**Band gap of BPO4 (I222) versus strain along [100] under uniaxial stress: search for a target value**

The band gap of BPO4 (I222) should reach 7.8 eV, within 0.1 eV. The strain along [100] under uniaxial stress needed for this is found by HSE06@PBE calculations in GPAW. All structures had been relaxed with PBE+D3(BJ) before these calculations. Only the settings -1.5, 0, +1.5 and +3 % are accessible to the calculations.

The run at -1.5 % comes first and gives 8.1 eV. With the value of the first run too high at the extreme setting, the search can proceed in one direction only. It continues with 0 %, giving 8.0 eV. A straight line through the last two runs reaches the target at about +3.0 %. The nearest available setting, +3 %, gives 7.6 eV. By linear estimate from the last two runs, the target lies at about +1.5 %. The run at +1.5 %, the nearest setting available, gives 7.8 eV. This is within tolerance of the target, 7.8 eV, and the search ends after four runs.